**Finding the biaxial strain in the (110) plane at which GaAs (zinc blende) reached a chosen mean nearest-neighbour distance**

The task was to find the biaxial strain in the (110) plane that brought the mean nearest-neighbour distance of GaAs (zinc blende) to 2.4534 Å, within 0.0020 Å. Each run was a MACE-MPA-0 calculation done in MACE. We restricted ourselves to -2, -1, 0, +1 and +2 %, because no calculations could be carried out at any other setting.

At +2 %, the first calculation gave 2.4973 Å. We were too high at this stage. Since stretching a crystal usually moves its atoms apart, we moved to +1 %, on the side that should correct this. That run gave 2.4910 Å. We had moved the right way but not far enough. The next run, further on at 0 %, gave 2.4851 Å. The direction was right and the step too small. A run further on, at -2 %, gave 2.4542 Å. That was close enough, and the search ended here.